**Finding the biaxial strain in the (010) plane at which WMo3S8 (Pmm2) reaches a set effective hole mass**

I want the biaxial strain in the (010) plane at which WMo3S8 (Pmm2) has an effective hole mass of 0.683 mₑ, to within 0.006 mₑ. The runs are PBE+D3(BJ) calculations in VASP 6.6.1. Runs are possible at -1.6, -0.8, 0, +0.8 and +1.6 % only, so I have to work with those points.

I start at -0.8 %, which gives 0.739 mₑ. Too high, and the direction is unknown after one run. Second run at +0.8 %: 0.669 mₑ.

The target is bracketed by -0.8 % and +0.8 %. Next run at 0 %: 0.701 mₑ. Search finished with no setting inside the tolerance. 0 % and +0.8 % sit next to each other and their results enclose 0.683 mₑ. The better of the two is +0.8 %, giving 0.669 mₑ. A straight line through both results crosses 0.683 mₑ at about +0.45 %.